To find the biaxial strain in the (001) plane at which Al8CuRuMo2 (Pmm2) has a volume per atom of 18.300 Å³ within 0.060 Å³, runs at several settings are calculated with r2SCAN in VASP. Calculations are available only at -2, -1, 0, +1 and +2 %.

The calculation at +1 %, the first in the series, gives 17.993 Å³. So far the value is too low. It is known that stretching a crystal usually gives it more volume, and this points to +2 % as the next setting. The calculation there gives 18.270 Å³. The result is within the tolerance, and with that the search is complete after two runs.